At which biaxial strain in the (010) plane does the strain normal to the plane of TaW6 (Fmmm) reach −1.82 %, give or take 0.20 %? Calculations with PBE in Quantum ESPRESSO 7.5 can answer that. Runs are possible at -2, -1, +1 and +2 %, and at no other settings.

To begin with, a run at −2 % gives 1.72 %.

Physics gives a clear hint here, since a crystal that is stretched in a plane usually gets thinner across it. As the value so far is too high, the next step is −1 %, which yields 0.86 %.

A straight line through the last two runs reaches the target at about +2.1 %. The nearest available setting is +2 %, which gives −1.73 %.

That is close enough, and the search ends.

Here is the full list of runs, set out in the order in which they were made.

```
strain (%),normal strain (%)
-2,1.72
-1,0.86
2,-1.73
```